Finding a crystal with a given band gap among crystals that contain gallium

This section identifies which of 12 crystals that contain gallium has a band gap of 1.495 eV, within 0.060 eV. We calculated candidates one by one with optB88-vdW in Quantum ESPRESSO 7.5. Before these calculations, the structures were relaxed with r2SCAN.

Below, the candidates are listed with their known mean atomic mass.

| candidate | structure | mean atomic mass (u) |
|---|---|---|
| GaInSb2 | P3m1 | 107 |
| Y6ScGaN8 | R-3m | 48 |
| Al2GaInSb4 | P-42m | 91 |
| Ga3InSb4 | P-43m | 101 |
| GaAg2BSe2S2 | C2 | 65 |
| AlGa3InP5 | R3m | 51 |
| AlGa3TlP5 | R3m | 60 |
| GaIn2BSb4 | Pm | 100 |
| AlGa2InSb4 | P-42m | 96 |
| GaAg2BS4 | I-4 | 53 |
| Al4GaAsP4 | R3m | 38 |
| Ga2O3 | Pbcn | 37 |

We guided the choice by a trend seen in earlier results for crystals that contain gallium. Those with a higher mean atomic mass mostly show a smaller band gap.

For GaInSb2, the first candidate, the band gap is 0.000 eV.

The result falls short of the target. AlGa3TlP5, with its lower mean atomic mass of 60 u, gives 0.497 eV.

The value is too low. The next candidate, Ga2O3, has a lower mean atomic mass of 37 u and gives 2.481 eV.

A linear estimate places the target near a mean atomic mass of 48 u. The closest remaining candidate is Y6ScGaN8, with 48 u, which gives 0.392 eV.

A straight line through the last two results points to a mean atomic mass near 42 u. The nearest candidate left is Al4GaAsP4 (38 u), and it gives 1.530 eV.

Its value matches 1.495 eV within the tolerance, so this crystal is the one we looked for.